Among 11 sheets that contain lead, a crystal with an ionisation energy of 6.594 eV is sought, within a tolerance of 0.100 eV. Each candidate is calculated in turn, with HSEsol in VASP 6.6.1. Prior to these calculations, all structures had been relaxed using PBE.

The table below lists the band gap of the candidates, taken from previous calculations.

| candidate | band gap (eV) |
|---|---|
| PbS | 1.950 |
| SnPbF8 | 4.493 |
| SnPbI2Br2 | 2.693 |
| PbI2 | 3.188 |
| PbO | 3.384 |
| Pb4SO3 | 2.386 |
| SnPbI4 | 2.722 |
| Pb4S3O | 1.521 |
| Pb2SO | 2.079 |
| SnPbBr4 | 2.946 |
| PbBr2 | 3.531 |

Earlier results for sheets that contain lead show that those with a larger band gap mostly have a higher ionisation energy. This trend guides the choice of candidates here.

The first calculation, for Pb4SO3, yielded 4.836 eV. Too low. Following the rule of thumb, SnPbBr4 was chosen next for its larger band gap of 2.946 eV, and it gave 7.180 eV. Drawing a straight line through the previous two results pointed to a band gap of about 2.806 eV. Among those left, SnPbI4 (2.722 eV) was closest. Its result was 6.642 eV. This identifies the crystal in question, and no further candidates were examined.